Which of the crystals of space group P6_3/mmc has the wanted c-axis phonon-limited resistivity at 300 K?

The goal is a c-axis phonon-limited resistivity at 300 K of 29.88 μΩ cm, within 6.00 μΩ cm. There are 13 crystals of space group P6_3/mmc to choose from, and each is calculated with PBEsol in the unnamed plane-wave code only when needed.

The table below lists the Drude plasma energy of every candidate, taken from earlier calculations.

```
candidate  Drude plasma energy (eV)
ReB2                          6.132
LiAuGe                        6.543
Y                             3.618
LaCuSi                        2.484
Hf2S                          3.158
LiAgGe                        6.420
Zr2S                          2.733
BaZnSi                        2.290
Ti2Ga                         3.640
Pd                            5.774
Au                            8.669
Cu                            8.716
OsB2                          3.879
```

Earlier results for crystals of space group P6_3/mmc show that those with a higher Drude plasma energy mostly have a lower c-axis phonon-limited resistivity at 300 K, and this guides the choice.

Starting with BaZnSi, the result is 149.47 μΩ cm. The result is too high, so the search moves to a higher Drude plasma energy. For Au, with 8.669 eV, the value is 2.96 μΩ cm. Since the result is too low, we pick a crystal with a lower Drude plasma energy, namely LiAgGe (6.420 eV), and get 17.94 μΩ cm. From a linear estimate based on the last two results, the target lies near a Drude plasma energy of 4.627 eV. We take OsB2 (3.879 eV) and get 26.46 μΩ cm. That is within the tolerance, so this crystal is the answer, found after four runs.